Among 12 films with (11-20) faces that contain nitrogen, we look for one whose ionisation energy comes to 4.910 eV, allowing 0.070 eV either way. We calculate the ionisation energy with PBE in GPAW, one crystal at a time.

The following table gives one value per candidate: its band gap, as found in earlier calculations.

| candidate | crystal structure | film | band gap (eV) |
|---|---|---|---|
| AlCuNCl(11-20) | P3m1 | 4.9 Å | 1.0 |
| ZnGeN2(11-20) | P3m1 | 4.8 Å | 0.5 |
| In2AsN(11-20) | P3m1 | 5.9 Å | 0.3 |
| AlWN2(11-20) | P3m1 | 6.0 Å | 0.3 |
| Al2PN(11-20) | P3m1 | 3.5 Å | 2.6 |
| Al5B5P2N8(11-20) | – | 7 Å, P at the surface | 1.7 |
| B2PN(11-20) | P3m1 | 8.7 Å | 0.8 |
| InN(11-20) | wurtzite | 5.4 Å | 0.4 |
| GaAlN2(11-20) | P3m1 | 4.8 Å | 1.5 |
| NaGeN(11-20) | P6_3mc | 9.3 Å | 0.9 |
| AlInSbN(11-20) | R3m | 3.9 Å | 1.4 |
| MgSnN2(11-20) | P3m1 | 3.5 Å | 1.2 |

Among films with (11-20) faces that contain nitrogen, a larger band gap mostly goes together with a higher ionisation energy, as earlier results show. This gives us a useful hint for choosing the next candidate.

The first candidate is InN(11-20). Its ionisation energy comes out as 5.195 eV. The result is above the target. Moving to a smaller band gap leads to In2AsN(11-20), whose band gap is 0.3 eV. The calculation gives 4.956 eV. We can stop here: this crystal meets the target of 4.910 eV.